# Tuning the band gap of SiO2 (P4_12_12) through the thickness of a film with (001) faces

I looked for the thickness of a film with (001) faces at which SiO2 (P4_12_12) has a band gap of 3.71 eV, within 0.02 eV. The runs used PBEsol in Quantum ESPRESSO. The calculations can only be done at 5.3, 7, 8.8 and 10.6 Å, so those are the values to pick from.

I began with a run at 8.8 Å. It came out at 3.65 eV. That is too low. One run doesn't tell which way to go, so I ran a second one at 5.3 Å. It gave 3.37 eV. Wrong direction. I went to the other side, to 10.6 Å, and got 3.72 eV. This lies within the tolerance of the target. The search took three runs.